To find the biaxial strain in the (001) plane that brings the density of Ta2Nb4AsP5 (Imm2) to 8.38 g/cm³ (tolerance 0.01 g/cm³), we ran a series of PET-OMAD-S calculations in UPET. Only the settings -1.5, -0.75, 0, +0.75 and +1.5 % are accessible in the present set of runs.

The first run, at 0 %, gives 8.44 g/cm³.

At this stage the result was too high. It is known that stretching a crystal usually lowers its density, so +0.75 % was chosen next, giving 8.37 g/cm³.

No further settings were tried, as this value falls within the tolerance. The search thus required two runs.